# Search over pressure for the maximum atomic spin moment of Fe2Ni5Ir (I4/mmm)

Calculations with PBE in VASP 6.6.1 determine the pressure at which the maximum atomic spin moment of Fe2Ni5Ir (I4/mmm) comes to 2.88 μB, within 0.01 μB. The available settings are limited to 0, 4, 8 and 16 GPa.

The first run, at 4 GPa, gives 2.85 μB.

The value is below the target. To find the direction, a second run is made at 0 GPa, giving 2.89 μB.

This lies within the tolerance of the target, so the search ends.

The runs, interpolated, put exactly 2.88 μB at about 1.00 GPa.